Target: a mean nearest-neighbour distance of 2.3770 Å, within 0.0060 Å, among 8 crystals of space group Cmc2_1. Each candidate is calculated separately with Stillinger-Weber in LAMMPS.

For all candidates the mean atomic mass is available in advance, as listed below.

| candidate | mean atomic mass (u) |
|---|---|
| Cd3SeS2 | 80 |
| CdHg2S3 | 102 |
| Cd2HgS3 | 87 |
| Cd3TeSe2 | 104 |
| Zn2CdS3 | 57 |
| Zn2CdSe3 | 80 |
| Zn2CdTe3 | 104 |
| Zn3Te2Se | 88 |

Trend for crystals of space group Cmc2_1 from earlier results: higher mean atomic mass, mostly larger mean nearest-neighbour distance. The search follows this trend.

Run 1: Cd3TeSe2, mean nearest-neighbour distance 2.6476 Å. Above target, so the next choice is Zn2CdS3, with a lower mean atomic mass of 57 u. It yields 2.3762 Å. With a deviation from 2.3770 Å inside the tolerance, this crystal is the one sought.